Adjustment of pressure to obtain a prescribed density for CdPbTeS (P4/mmm)

It is to be determined at which pressure the density of CdPbTeS (P4/mmm) reaches 7.072 g/cm³, within 0.010 g/cm³. This is answered by calculations with PBE in GPAW 26.7.0. The available settings are limited to 0, 0.5, 1 and 2 GPa, and no runs are possible at other values.

At 0 GPa, a value of 6.989 g/cm³ is obtained in the first run.
Because pressure raises the density and the current value is too low, 0.5 GPa is chosen for the next run. It yields 7.066 g/cm³.
This is within the tolerance around the target of 7.072 g/cm³, and the search is ended after two runs.